# A target maximum zone-centre phonon frequency without LO shift among crystals that contain arsenic

The question here is which of 17 crystals that contain arsenic has a maximum zone-centre phonon frequency without LO shift of 626 cm⁻¹, within 20 cm⁻¹. We calculate the maximum zone-centre phonon frequency without LO shift for one candidate at a time, using PET-OMAD-S in UPET.

Below are the candidates together with their known mean atomic mass.

```
candidate	structure	mean atomic mass (u)
Ga5SbAs2P2	R3m	68
Ga4In3As5N2	R3m	73
Al2BAs3	P3m1	48
Ta2Nb2Bi3As	C2	156
AlGaSbAs	R3m	73
BaZnAsF	P4/nmm	74
Sb2As2Te5Se	Cm	111
MgSnAs2	P3m1	73
Al3Ga2Sb3As2	Cm	74
CuAsS2	P3m1	51
Ta2Nb4AsP5	Imm2	80
LiAsF6	R-3	24
AlIn4BAs6	C222	79
Ga4Sb2AsP	R3m	79
AlGa2Sb4As	P-4m2	91
TaWMoAs3	P-6m2	114
Al3BAs2P2	P3m1	38
```

In crystals that contain arsenic, as earlier results show, the maximum zone-centre phonon frequency without LO shift mostly decreases as the mean atomic mass becomes higher. This served as our guide in the search.

1. The search begins with Al3BAs2P2. Its maximum zone-centre phonon frequency without LO shift is 678 cm⁻¹.
2. Since the value is too high, the next choice is Al2BAs3, with a higher mean atomic mass of 48 u. Its result is 619 cm⁻¹.

That matches the target of 626 cm⁻¹, and the search stops after two runs.